### Selecting crystals of the NiAs type by lattice parameter a

The task is to identify which of 12 crystals of the NiAs type has a lattice parameter a within 0.0400 Å of 3.7358 Å, calculating the lattice parameter a with LDA in Quantum ESPRESSO for one candidate at a time.

The mean atomic mass of each candidate is already known and listed below.

```
candidate  mean atomic mass (u)
MgAu                     110.64
ZnTe                      96.49
AuHg                     198.78
NiAs                      66.81
NbN                       53.46
HfSe                     128.73
ZnAu                     131.18
TaC                       96.48
AlSb                      74.37
PtSn                     156.90
TiSi                      37.98
TiAs                      61.39
```

The search draws on a trend seen earlier for crystals of the NiAs type: a higher mean atomic mass mostly comes with a larger lattice parameter a.

Candidate 1, AuHg, yields 4.2755 Å.

To bring the value down, HfSe is chosen for its lower mean atomic mass of 128.73 u. It yields 3.3899 Å.

Joining the last two results by a straight line gives a mean atomic mass of roughly 156.09 u. Among those left, PtSn is nearest at 156.90 u. It yields 4.0883 Å.

A linear estimate from the last two results points to a mean atomic mass near 142.68 u. The closest remaining candidate is ZnAu, at 131.18 u, with 3.8808 Å.

After four runs, the search ends without a match. The results and the guiding rule place the required mean atomic mass between 128.73 u and 131.18 u, but no untried candidate falls in that interval. The nearest value came from ZnAu, with 3.8808 Å.